## TiS2 (CdI2 type): finding the biaxial strain in the (0001) plane that gives the wanted Fermi velocity

We want the Fermi velocity of TiS2 (CdI2 type) to be 3.8 ×10⁵ m/s, give or take 0.1 ×10⁵ m/s. The setting we change is the biaxial strain in the (0001) plane. Each run is a PW91 calculation in FLEUR MaX-R8.1. Before these calculations, the structures had been relaxed with PBE+D3(BJ). Pick from -3, -1.5, 0 and +1.5 %. Those are the only settings we can run.

We start at 0 %. The result is 3.3 ×10⁵ m/s.

We are below the target, but one run gives no direction. The second run, at −1.5 %, gives 3.7 ×10⁵ m/s. Good, that is within the tolerance. No more runs are needed.